The aim is to find the biaxial strain in the (0001) plane at which Si3Sn2Pb3 (R3m) has a strain normal to the plane of 0.566 %, within 0.100 %. The strain normal to the plane is calculated with PBEsol in CP2K 2026.2. The available settings are limited to -2, -1, +1 and +2 %.

The search begins at -2 %, with a result of 1.197 %. The value so far is too high. Since a crystal that is stretched in a plane usually gets thinner across it, the next setting is -1 %, which gives 0.577 %. The target value 0.566 % is reached within the tolerance, which ends the search.